Picking one of the films that contain thallium by its ionisation energy

Among 11 films that contain thallium, I looked for one with an ionisation energy of 5.43 eV to within 0.10 eV. The calculations were done with PBEsol in GPAW, one candidate at a time.

We already have the band gap of each candidate from earlier calculations. I have listed them here:

| candidate | crystal structure | film | band gap (eV) |
|---|---|---|---|
| AlInTl2Se4(100) | I-42m | 8.0 Å | 1.0 |
| TlBiCl4(010) | Cmmm | 5.1 Å | 2.3 |
| YTlBr4(010) | Cmmm | 5.2 Å | 3.2 |
| AlTlAsP(11-20) | P3m1 | 10.3 Å | 0.6 |
| InTlSe2(101) | I4/mcm | 7.8 Å | 1.3 |
| RbTlO(100) | P4/nmm | 5.1 Å | 1.3 |
| TlBr(110) | rock salt | 9.3 Å | 2.6 |
| Tl2FeGeTe4(100) | I-42m | 12.3 Å | 0.2 |
| ZnTl2GeSe4(100) | I-42m | 4.0 Å | 0.8 |
| KTlCl2(10-10) | P-3m1 | 15.0 Å | 3.6 |
| RbTlTe(010) | Pnma | 10.2 Å | 1.3 |

The choice was guided by earlier results for films that contain thallium, where those with a larger band gap mostly had a higher ionisation energy.

The first calculation, for RbTlTe(010), gave 3.81 eV. The value is too low, so the next choice was YTlBr4(010), whose band gap is larger at 3.2 eV. It came out at 6.45 eV. From the two latest results, a straight line suggests a band gap of roughly 2.5 eV. Among the remaining candidates, TlBr(110) is closest with 2.6 eV. Its result was 5.43 eV. Since that is close enough to 5.43 eV, this crystal is the one the search was meant to find, and the search ends after three runs.